The search covers 12 crystals with the half-Heusler structure for an elastic constant C11 of 130.84 GPa ± 4.00 GPa. Each candidate is calculated separately with PBE in GPAW.

Earlier calculations give the formation energy for each candidate:

| candidate | formation energy (eV/atom) |
|---|---|
| LiMgCd | 0.070 |
| YPdBi | -0.962 |
| YRuBi | -0.277 |
| LuAuSn | -0.792 |
| GaCuSi | 0.113 |
| GaAgSi | 0.168 |
| MgAuSn | -0.457 |
| LiScSn | -0.352 |
| LiMgAl | 0.219 |
| ScAuSn | -0.783 |
| ZnAlAu | -0.290 |
| GaAuSi | 0.064 |

Earlier results for crystals with the half-Heusler structure show that those with a higher formation energy mostly have a lower elastic constant C11. This guides the choice of the next candidate.

LiMgAl is calculated first and gives 41.97 GPa. The result is below target. Next is ScAuSn, with a lower formation energy of -0.783 eV/atom, giving 133.00 GPa. With this result inside the tolerance, this crystal is the answer. The search ends.